Which of 11 crystals of three elements has a formation energy of −0.875 eV/atom, within 0.100 eV/atom? The formation energy is calculated with PBE+U in VASP, one candidate at a time. The following table lists the mean atomic mass of each candidate, which is already available.

\begin{tabular}{lrr}
\hline
candidate & structure & mean atomic mass (u) \\
\hline
Cr4Cu3O8 & P-1 & 35.1 \\
Gd2AlGe6 & C2/m & 86.4 \\
Li11Gd2Pb5 & P-3m1 & 79.3 \\
FeRhF5 & C2/c & 36.2 \\
CoBi2O6 & P1 & 63.7 \\
V3Sb2O8 & P2\_1/c & 40.3 \\
CaFe2O4 & Pnma & 30.8 \\
MnAl2O4 & spinel & 24.7 \\
Rb2Mn8O17 & C2/m & 32.7 \\
Eu2GeSe4 & P2\_1 & 98.9 \\
Rb3FeF6 & Fm-3m & 42.6 \\
\hline
\end{tabular}

Earlier results for crystals of three elements show that those with a higher mean atomic mass mostly have a higher formation energy. This trend guides the choice of candidates.

The search begins with Cr4Cu3O8. Its formation energy is −1.508 eV/atom. Below the target, the search moves to a higher mean atomic mass and takes CoBi2O6 (63.7 u). This gives −1.342 eV/atom. This lies below the target. With its higher mean atomic mass of 79.3 u, Li11Gd2Pb5 is calculated next and gives −0.290 eV/atom. After three runs, the search was closed without finding the sought crystal. The results indicate that a match requires mean atomic mass from 63.7 u to 79.3 u. None of the candidates not yet computed lies within these bounds. The best result was −1.342 eV/atom, obtained for CoBi2O6.